The goal is a longitudinal speed of sound of 5.12 km/s, with a tolerance of 0.05 km/s, among 10 crystals of space group P4/mmm that contain oxygen. We work through them one by one with MACE-MPA-0 calculations in MACE 0.3.16. Earlier calculations give us the volume per atom for each candidate. They are collected here:

```
candidate   volume per atom (Å³)
LiLaSn2O6                  13.48
Ce2AlRuO6                  11.57
TiCdSO2                    14.86
BaCaNb2O6                  13.71
BaCaTa2O6                  13.54
BaSrTaSnO6                 14.55
CaTiTeO2                   18.27
BaZr2PbO6                  15.17
BaCaHf2O6                  14.33
Ba2HfTiO6                  14.02
```

For crystals of space group P4/mmm that contain oxygen, the volume per atom and the longitudinal speed of sound have mostly moved in opposite directions in earlier results: a larger volume per atom, a lower longitudinal speed of sound. That tells us where to look next. We start with BaZr2PbO6, and its longitudinal speed of sound comes out at 6.16 km/s. Since that's too high, we look for a larger volume per atom. For CaTiTeO2 the volume per atom is 18.27 Å³, and the result is 5.10 km/s. This result falls within the tolerance, which makes this crystal the one being looked for.